Which biaxial strain in the (001) plane gives SrAg2Si2 (I4/mmm) an in-plane stress of -2.346 GPa, to within 0.200 GPa? We find out by calculating with optB88-vdW in CP2K. The settings we can actually compute are -2, -1, +1 and +2 %, and that is the full list.

We start at +1 % and get 1.019 GPa. Right now we are too high. Here the physics helps: more stretching needs more tensile stress. That points us to -1 %, which gives -1.140 GPa.

If we draw a straight line through the last two points, it reaches the target near -2.1 %. We run the closest available setting, -2 %, and get -2.428 GPa. We now hit -2.346 GPa within the tolerance, which finishes the search after three runs.